Among 12 crystals of three elements, which one reaches a Debye temperature of 634 K within 20 K? SevenNet-l3i5 calculations in SevenNet 0.13.0 test one candidate at a time.

Each candidate's volume per atom, as found in earlier calculations, appears in the table below.

```
candidate          volume per atom (Å³)
CdPbF4 (P4/mmm)                  15.827
La2ScS3 (Immm)                   22.737
TiSnC2 (R-3m)                    11.739
Al4CoIr2 (R-3m)                  14.682
CrMoN2 (Cm)                       9.305
Co2RhIr (P3m1)                   12.799
HfTiBr6 (Fm-3m)                  36.253
AlNi5As (P4/mmm)                 12.310
Sc6GaTe2 (P-62m)                 22.813
FeRu2Bi (Heusler)                15.997
GaAlSb2 (Pmc2_1)                 30.046
PdRuSi2 (Pmc2_1)                 14.421
```

The search is guided by a trend seen in earlier results for crystals of three elements: where the volume per atom is larger, the Debye temperature is mostly lower.

For the first candidate, CrMoN2, the Debye temperature comes out as 659 K. This is too high, so the next candidate has a larger volume per atom: TiSnC2, at 11.739 Å³. It gives 620 K. The result lies within the tolerance, so this crystal is the one sought. The search took two runs.